Target: a mean nearest-neighbour distance of 2.463 Å for TaS2 (R-3m), with a tolerance of 0.001 Å. We vary the biaxial strain in the (0001) plane and calculate each case with PBE+D3(BJ) in VASP. Any run has to use one of -1.5, -1, -0.5 and 0 %. Settings in between are not available.

We start at -1.5 % and get 2.457 Å.

We are too low at the moment. We know that stretching a crystal usually moves its atoms apart. That points to -0.5 %, which gives 2.463 Å. The result matches 2.463 Å within the tolerance, which ends the search after two runs.